# Searching crystals that contain aluminium for a chosen elastic constant C13

We looked among 11 crystals that contain aluminium for one whose elastic constant C13 came to 22 GPa, within 4 GPa, calculating one candidate after another with SevenNet-l3i5+D3(BJ) in SevenNet.

For each candidate, the mean nearest-neighbour distance was known from previous calculations. These values are collected in the following table.

```
candidate  structure  mean nearest-neighbour distance (Å)
Al2CS            R3m                                 2.03
AlIn3As4        P3m1                                 2.58
ScAlB2N4       P-42m                                 1.73
Sc5Al3N8        R-3m                                 2.13
Al5GaN6           R3                                 1.89
GaAlP2          P3m1                                 2.35
Al2Cd2Se5      P-3m1                                 2.50
ScAlIn2O6         R3                                 1.99
Al5As3P2         R3m                                 2.39
Al2GaInO6         R3                                 1.91
Al4Se3S         P3m1                                 2.42
```

This rule held for crystals that contain aluminium in earlier results: those with a larger mean nearest-neighbour distance mostly had a lower elastic constant C13. It shaped the order of the search. The search began with GaAlP2, which gave 49 GPa. That was too high, so the next candidate had a larger mean nearest-neighbour distance: Al2Cd2Se5, with 2.50 Å. It gave 22 GPa. With that result, the search had found its crystal after two runs.